At which biaxial strain in its plane does the ionisation energy of Ga5InTe6 (single layer) come to 5.368 eV, within 0.020 eV? This is answered with calculations in GPAW 26.7.0, using r2SCAN. The available settings are limited to -2.4, -1.2, 0, +1.2 and +2.4 %.

The first setting tried is 0 %. The calculation gives 5.281 eV. The value so far is too low. The direction of change is not yet known. A run at -1.2 % is made to find it. It gives 5.192 eV. A linear estimate from the last two runs puts the target near +1.2 %. The closest setting that can be used is +1.2 %. The run there gives 5.366 eV. This value is close enough to 5.368 eV. The search ends after three runs.